The task: find, among 10 crystals of four elements, one with a maximum zone-centre phonon frequency without LO shift of 772.88 cm⁻¹, to within 30.00 cm⁻¹. Each candidate is calculated separately with r2SCAN in the unnamed plane-wave code.

The table lists the mean nearest-neighbour distance for each candidate. These values come from earlier calculations.

```
candidate,mean nearest-neighbour distance (Å)
ScGaSi2O7 (C2),1.6962
BeAl2SiAs4 (I-42m),2.3431
CaCoNiSi2 (I-4m2),2.4271
InBSbP (R3m),2.1995
HfTi2CN2 (P-3m1),2.1696
ZnCd3HgTe5 (Cm),2.7638
HfVSiC (P4/mmm),2.3111
La2Si3N4O3 (P-42_1m),1.8142
AlInSbAs (Pm),2.5778
LiTaCu2Te4 (P-42m),2.6304
```

Earlier results for crystals of four elements show that a larger mean nearest-neighbour distance mostly goes with a lower maximum zone-centre phonon frequency without LO shift. This guides the choice. First candidate: AlInSbAs. Result: 337.40 cm⁻¹. The result is below the target. Next: a crystal with a smaller mean nearest-neighbour distance, namely HfTi2CN2 (2.1696 Å). Result: 618.72 cm⁻¹. Since the result is too low, we choose a crystal with a smaller mean nearest-neighbour distance. This is La2Si3N4O3, at 1.8142 Å. Its result is 1024.35 cm⁻¹. The search ends here without a match. The results so far and the search rule place the wanted mean nearest-neighbour distance between 1.8142 Å and 2.1696 Å. No untried candidate falls in that range. The closest result is that of HfTi2CN2, at 618.72 cm⁻¹.